For Co2Cu4Pt (R3m), the density is to be brought to 11.34 g/cm³, within 0.03 g/cm³, by choosing the biaxial strain in the (0001) plane. Calculations with EAM in LAMMPS at different settings settle the question. Here the available settings are -3.6, -2.4, -1.2 and 0 %, and results exist for no others.

Starting at 0 %, the result is 11.18 g/cm³.
As the value we have is too low, we use the fact that stretching a crystal usually lowers its density to decide where to go next. This points to -1.2 %, for which the calculation gives 11.35 g/cm³.
That is close enough to the target, and the search is complete after two runs.
By interpolation between the runs, the exact target of 11.34 g/cm³ corresponds to about -1.13 %.